# Matching a wanted elastic constant C13 within a set of crystals of space group P4/mmm

Among 14 crystals of space group P4/mmm, we look for one with an elastic constant C13 of 118 GPa, to within 5 GPa. Each candidate is calculated in turn with PET-OMat-S, using UPET. For each candidate the volume per atom is known from earlier calculations, and the values are as follows.

```
candidate  volume per atom (Å³)
SrTaSeO2                 17.613
Sr2ZrNbO6                14.132
Ta3AlRu2                 16.439
NbMoN2                   10.614
MgCdO2                   12.039
Mn6AlCuC2                11.133
Al2RhRu                  13.488
MnFe2Pd3                 14.210
TaAl2Ru3                 14.453
TaCo7                    11.533
AlNi6Au                  11.901
HfTaSi2                  18.022
Al3Cu2Rh                 13.379
HfTiN2                   10.778
```

In earlier results for crystals of space group P4/mmm, the volume per atom and the elastic constant C13 mostly move in opposite directions: a larger volume per atom tends to come with a lower elastic constant C13. This informs which candidate we take.

First we calculate AlNi6Au and obtain 156 GPa. That is too high, so we turn to a crystal with a larger volume per atom: Sr2ZrNbO6, whose volume per atom is 14.132 Å³. It gives 80 GPa. If we draw a straight line through the last two results, the target falls at a volume per atom of roughly 13.017 Å³. The closest candidate left is Al3Cu2Rh, at 13.379 Å³, which yields 118 GPa. This is the crystal we were looking for, and the search ends here.